The task was to determine the share of W replaced by Au that brings the mean nearest-neighbour distance of W (bcc) to 2.869 Å within 0.006 Å. I used MACE-MPA-0 in MACE 0.3.16 for this. Please keep in mind that the runs are restricted to 0, 25, 50, 75 and 100 %.

I began at 0 %, which gave 2.749 Å. 25 % was tried next, because the first run, made at the end of the range of settings, gave a value that was too low and left candidates on one side only. It gave 2.788 Å. A linear estimate based on the last two runs gives about 77 %, so I took the nearest available setting, 75 %. It gave 2.816 Å. The direction was right, though the step was too small. A run further on, at 100 %, gave 2.871 Å. With this result the target is met within the tolerance, after four runs.